The biaxial strain in the (10-10) plane at which GaInO3 (R32) reaches a given minimum direct gap

To find the biaxial strain in the (10-10) plane at which GaInO3 (R32) has a minimum direct gap of 3.37 eV (within 0.03 eV), calculations were run with HSE06@PBE using GPAW 26.7.0. The geometries were not relaxed with the method used for the values here, but with PBEsol. Within this data set, results can only be looked up at -1.5, 0, +1.5 and +3 %.

The first setting tried is +1.5 %, and the result is 3.15 eV.

This is too low. With one run it is not yet clear which way to go, so a second run is made at 0 %. It gives 3.36 eV.

The result is within the tolerance, so the search stops here.